This entry records the search for a crystal, among 15 crystals of space group P-6m2 that contain oxygen, with an effective electron mass of 0.274 mₑ, within 0.020 mₑ. The effective electron mass is calculated with PBEsol in the unnamed plane-wave code, one candidate at a time.

The following table lists the band gap of the candidates, taken from previous calculations.

| candidate | band gap (eV) |
|---|---|
| Sc2AlBiO6 | 1.84 |
| Sc2AgAuO4 | 1.58 |
| GeSnO4 | 2.00 |
| La2ScAlO6 | 3.23 |
| Sc2GaInO6 | 2.37 |
| AlGaIn2O6 | 1.80 |
| ScAlBi2O6 | 1.15 |
| YSc2AlO6 | 3.46 |
| ScAlIn2O6 | 2.20 |
| SiGeO4 | 4.13 |
| Y2AgAuO4 | 2.41 |
| Y2GaInO6 | 2.30 |
| LuSc2AlO6 | 3.46 |
| HfGeO4 | 4.45 |
| YGaIn2O6 | 1.42 |

Among crystals of space group P-6m2 that contain oxygen, earlier results indicate that a larger band gap mostly goes with a larger effective electron mass. The choice of candidates follows this trend.

Calculated first, HfGeO4 gives an effective electron mass of 0.740 mₑ.

Too high, so Y2AgAuO4 is tried next, with a smaller band gap of 2.41 eV. Its result is 0.762 mₑ.

Contrary to expectation, Y2AgAuO4 gives a value further from the target. The band gap is evidently not the only factor, and the search proceeds. With the value too high, ScAlBi2O6 is chosen next for its smaller band gap of 1.15 eV. The calculation returns 0.291 mₑ.

This lies within the tolerance around the target of 0.274 mₑ, so this crystal is the one sought. The search required three runs.